Pressure as a handle on the lattice parameter a of Na2LiSc3S6 (P2/m)

For Na2LiSc3S6 (P2/m), the task is to tune the pressure until the lattice parameter a is 6.03 Å to within 0.02 Å. The calculations were done with PET-MAD-S 1.6 in UPET 0.3.1. Keep in mind that runs are only possible at 0, 5, 10 and 20 GPa, so the answer has to be one of those settings.

The first setting tried is 0 GPa, which gives 6.38 Å. The current value is too high, and pressure usually shortens the lattice parameters. That makes 5 GPa the sensible next step. It gave 6.27 Å. From the last two runs, a linear estimate gives about 15.9 GPa. The next run is at 20 GPa, the closest setting available, and it gives 6.04 Å. That sits within the tolerance of the target, so no further runs are needed. Total: three runs.